Crystals of space group R-3m that contain chlorine: looking for a chosen net spin moment per atom

The aim is to find, among 8 crystals of space group R-3m that contain chlorine, one whose net spin moment per atom is 0.364 μB to within 0.040 μB. Each candidate is calculated in turn with PBEsol, using VASP 6.6.1.

Earlier calculations give the volume per atom of each candidate, listed below.

```
candidate,volume per atom (Å³)
K3NaCuCl6,27.6
Cs4MnAs2Cl12,28.6
Cs4NiAs2Cl12,27.6
K3NaCrCl6,28.2
K3NaFeCl6,28.2
Cr2SbCl,20.1
CsMnCl3,26.9
CsCoCl3,24.7
```

For crystals of space group R-3m that contain chlorine, earlier calculations suggest that the volume per atom and the net spin moment per atom tend to move in opposite directions: a larger volume per atom mostly means a smaller net spin moment per atom. That guides which candidate to try.

The first candidate is CsMnCl3, and its net spin moment per atom comes out as 1.000 μB. Being too high, this points towards a larger volume per atom. The candidate Cs4MnAs2Cl12, with a volume per atom of 28.6 Å³, gives 0.263 μB. Too low a value calls for a smaller volume per atom. The candidate K3NaCrCl6, with 28.2 Å³, is calculated next and gives 0.364 μB. This is the crystal we were looking for, so the search stops here.